We determine the biaxial strain in the (001) plane at which the density of VCrS4 (P2/m) reaches 4.046 g/cm³ within 0.010 g/cm³, using PBE+D3(BJ) calculations in VASP. Calculations are available only at the following settings: -4.5, -3, -1.5 and 0 %.

Starting at 0 %, the calculation returns 3.981 g/cm³.

The result so far is too low. Given that stretching a crystal usually lowers its density, −1.5 % is chosen next and yields 4.049 g/cm³.

This lies within the tolerance, and the search ends.

An interpolated value of about −1.43 % corresponds to exactly 4.046 g/cm³.